## A screen of crystals that contain sulfur by minimum direct gap

This part of the data set asks which of 10 crystals that contain sulfur has a minimum direct gap of 4.9 eV, within 0.1 eV. The minimum direct gap is calculated for one candidate at a time with G0W0@LDA in ABINIT. The geometries were not relaxed with the method used for the values here, but with PBEsol.

The table below lists the mean atomic mass of each candidate, which was known before the search began.

| candidate | mean atomic mass (u) |
|---|---|
| NaLiS (P4/nmm) | 20.66 |
| KLiS (P4/nmm) | 26.03 |
| Zn2BeSeS2 (P3m1) | 47.14 |
| RbLiS (P4/nmm) | 41.49 |
| Ba2SeS (P4/mmm) | 96.42 |
| Mg2Ag2CS (P4mm) | 51.40 |
| Cd2SeS (P-4m2) | 83.96 |
| Ag4SO (P-43m) | 79.92 |
| Cu4SO (P-43m) | 50.37 |
| SrS (rock salt) | 59.84 |

Among crystals that contain sulfur, earlier results suggest that the minimum direct gap mostly falls as the mean atomic mass rises. The search uses this to choose the next candidate.

The first candidate is RbLiS, and its minimum direct gap comes out as 4.6 eV.

That is below the target. The next candidate therefore has a lower mean atomic mass: KLiS, at 26.03 u, which gives 5.0 eV.

The search stops here, since this crystal is the one that was looked for.